## Matching the lattice parameter a of NiPtSi (half-Heusler) to a target value through the pressure

Calculations with PBEsol in VASP 6.6.1 are used to find the pressure at which NiPtSi (half-Heusler) has a lattice parameter a of 5.4854 Å, to within 0.0080 Å. Calculations are available for 0, 2.5, 5 and 10 GPa only.

A first run at 2.5 GPa gives 5.5227 Å. The result is too high, and pressure usually shortens the lattice parameters. The next setting is therefore 5 GPa, for which 5.5011 Å is obtained.

The setting is moved on in the same direction to 10 GPa, as the last step was too short. The result is 5.4616 Å. The search ends without a match. Between the adjacent settings 5 GPa and 10 GPa the target of 5.4854 Å is crossed, but both results are outside the tolerance. The nearest is 5 GPa with 5.5011 Å, and interpolation suggests about 7.0 GPa.